The search covers 8 elemental crystals for a Young's modulus of 43.1 GPa ± 5.0 GPa. Each candidate is calculated separately with r2SCAN+D4 in VASP. For each candidate, the mean nearest-neighbour distance is available from earlier calculations. The values are as follows.

```
candidate	structure	mean nearest-neighbour distance (Å)
K	fcc	4.749
Si	Pm-3m	2.516
Sb	Pm-3m	3.072
As	Pm-3m	2.693
Ca	fcc	3.926
K	bcc	4.603
Bi	Pm-3m	3.241
Al	fcc	2.809
```

Earlier results for elemental crystals show that those with a larger mean nearest-neighbour distance mostly have a lower Young's modulus. This guides the choice of the next candidate.

The first candidate is K (fcc), with a Young's modulus of 3.3 GPa.

To raise the value, Ca (mean nearest-neighbour distance 3.926 Å, so smaller) is tried: 24.9 GPa.

Linear estimate: mean nearest-neighbour distance near 3.233 Å. The nearest remaining candidate, Bi at 3.241 Å, gives 54.5 GPa.

The results and the guiding rule place the required mean nearest-neighbour distance between 3.241 Å and 3.926 Å, for a target of 43.1 GPa. No remaining candidate has a mean nearest-neighbour distance in that range, so the search ends here. The nearest value obtained was 54.5 GPa, for Bi.